## Finding a formation energy match among crystals that contain rubidium

Which of 10 crystals that contain rubidium has a formation energy of −1.44 eV/atom, within 0.05 eV/atom? Candidates are calculated one by one with PBE+U in VASP. Candidates with their known mean atomic mass:

```json
[
  {"candidate": "Rb2GdAgI6 (Fm-3m)", "mean atomic mass (u)": 119.75},
  {"candidate": "RbNiF3 (P6_3/mmc)", "mean atomic mass (u)": 40.23},
  {"candidate": "RbLi6VO6 (R-3m)", "mean atomic mass (u)": 19.57},
  {"candidate": "RbCdCoF5 (Imma)", "mean atomic mass (u)": 43.98},
  {"candidate": "CsRbMnO2 (P2_12_12_1)", "mean atomic mass (u)": 61.06},
  {"candidate": "Rb3FeF6 (Fm-3m)", "mean atomic mass (u)": 42.62},
  {"candidate": "Rb4Fe2NiO6 (C2/m)", "mean atomic mass (u)": 46.79},
  {"candidate": "RbMn4F13 (I-4)", "mean atomic mass (u)": 30.68},
  {"candidate": "Rb2Fe3O4 (C2/c)", "mean atomic mass (u)": 44.72},
  {"candidate": "RbNb2NiO7 (Pmc2_1)", "mean atomic mass (u)": 40.18}
]
```

Guide for the selection: in earlier results for crystals that contain rubidium, mean atomic masses and formation energies mostly rise together. Starting point RbCdCoF5, result −2.48 eV/atom. The result is below target, so Rb2GdAgI6, with a higher mean atomic mass of 119.75 u, is next. It gives −1.41 eV/atom. This crystal meets the target within tolerance. The search stops here.